## Selection of crystals of space group I-4 by band gap

Which of 14 crystals of space group I-4 has a band gap of 4.23 eV, within 0.10 eV? The band gap is calculated for one candidate at a time with PBE in VASP 6.6.1.

From earlier calculations, the candidates have the following mean nearest-neighbour distances.

```
candidate   mean nearest-neighbour distance (Å)
Ti2VAlO8                                  1.818
AlIn4Sb5                                  2.786
VCrS4                                     2.196
HfAg2PbSe4                                2.631
TaNbAl2O8                                 1.833
Si5PbN8                                   1.769
VBi2PO8                                   1.783
SrCaZrTiO6                                2.102
GaPSe4                                    2.277
AlAsO4                                    1.715
VInCd2As4                                 2.492
Li2AlBS4                                  2.114
SiGe5N8                                   1.819
InTlCu2Se4                                2.508
```

Earlier results for crystals of space group I-4 show that those with a larger mean nearest-neighbour distance mostly have a smaller band gap, which guides the choice of candidates.

Starting with Si5PbN8, the result is 1.96 eV. Too low, so the search turns to a smaller mean nearest-neighbour distance, choosing AlAsO4 (1.715 Å), which gives 4.25 eV. It is thus the crystal sought, found after two runs.